To find the biaxial strain in the (001) plane for which the density of KLaZrTiO6 (I-4) equals 5.421 g/cm³ within 0.020 g/cm³, we run a series of PBEsol calculations in GPAW. The calculations are limited to a fixed set of settings, namely -1.5, 0, +1.5 and +3 %.

The search begins at +1.5 %, with a result of 5.310 g/cm³.

It is well established that stretching a crystal usually lowers its density. With the current value too low, the sensible next choice is 0 %, and it yields 5.415 g/cm³.

This is close enough to the target of 5.421 g/cm³, within the tolerance, and the search ends after two runs.